This search looks for a crystal with a volume per atom of 18.5 Å³, within 0.3 Å³, among 11 crystals that contain zirconium. Each candidate is calculated separately with SCAN as implemented in GPAW. The candidates and their known mean atomic mass are listed below.

| candidate | mean atomic mass (u) |
|---|---|
| ZrIrAs (half-Heusler) | 119.5 |
| CaZrIn3Sn3 (P4mm) | 104.0 |
| ZrSO (half-Heusler) | 46.4 |
| ZrSeO (half-Heusler) | 62.1 |
| ZrRu (CsCl type) | 96.1 |
| SrZrO3 (cubic perovskite) | 45.4 |
| ZrP (P6_3/mmc) | 61.1 |
| ZrTeO (half-Heusler) | 78.3 |
| ZrCu2Hg (Heusler) | 104.7 |
| Zr3SiO8 (R-3m) | 35.8 |
| ZrInNi2 (Heusler) | 80.9 |

Within crystals that contain zirconium, earlier results associate a higher mean atomic mass mostly with a larger volume per atom, which guides the choice. For the first candidate, ZrInNi2, the volume per atom comes out as 15.2 Å³. Since the value falls short of the target, the search moves to a higher mean atomic mass and takes ZrCu2Hg (104.7 u). Its result is 15.7 Å³. As the result lies below the target, ZrIrAs is chosen next for its higher mean atomic mass of 119.5 u. It yields 18.7 Å³. The result agrees with the target of 18.5 Å³ within the tolerance, and this crystal is therefore the one that was sought.